Finding the biaxial strain in the (0001) plane that gives ScGaN2 (P3m1) a chosen mean nearest-neighbour distance

The aim is to find the biaxial strain in the (0001) plane at which the mean nearest-neighbour distance of ScGaN2 (P3m1) reaches 1.976 Å, within 0.001 Å. Calculations with PBEsol in VASP answer this. Runs could be carried out at -3, -1.5, 0, +1.5 and +3 % and at no other setting.

The first run, at 0 %, gives 1.984 Å.

It is known that stretching a crystal usually moves its atoms apart. With the current value too high, this fixes the side on which the next setting lies. The run at -1.5 % gave 1.976 Å.

This result lies within the tolerance, so the search ends here.